The question here is which of 10 crystals of space group C2 that contain oxygen reaches a Young's modulus of 66.7 GPa, within 5.0 GPa. Candidates are calculated one after the other with MACE-MPA-0+D3(BJ), using MACE.

Earlier calculations give the formation energy for every candidate, as shown in the following table.

| candidate | formation energy (eV/atom) |
|---|---|
| TiSi2SnO8 | -2.618 |
| Zr3Hf3Si2O16 | -3.500 |
| La4SeSO12 | -2.830 |
| Si2GePbO8 | -2.101 |
| Si3CO8 | -2.458 |
| Si2SnCO8 | -2.081 |
| HfSi4GeO12 | -2.863 |
| Zr3Hf3Ge2O16 | -3.249 |
| LaLuTa2O8 | -3.470 |
| HfSi2GeO8 | -2.776 |

Within crystals of space group C2 that contain oxygen, previous results show an opposite trend between the two properties: as the formation energy increases, the Young's modulus mostly decreases. The next candidate is chosen with this in mind.

First, LaLuTa2O8 is calculated. Its Young's modulus is 175.0 GPa. The last result is too high, so a crystal with a higher formation energy is next: TiSi2SnO8, whose formation energy is -2.618 eV/atom. It gives 20.8 GPa. Drawing a straight line through the last two points gives a formation energy of roughly -2.872 eV/atom for the target, and the nearest remaining candidate, HfSi4GeO12 (-2.863 eV/atom), yields 59.4 GPa. That is below the target. The next candidate therefore has a lower formation energy: Zr3Hf3Ge2O16, at -3.249 eV/atom, which gives 164.2 GPa. The search ends here without a match. Judging by the results so far and by the rule that guided the search, the wanted crystal should have a formation energy between -3.249 eV/atom and -2.863 eV/atom, but none of the untried candidates lies in that range. The closest result was that of HfSi4GeO12, at 59.4 GPa.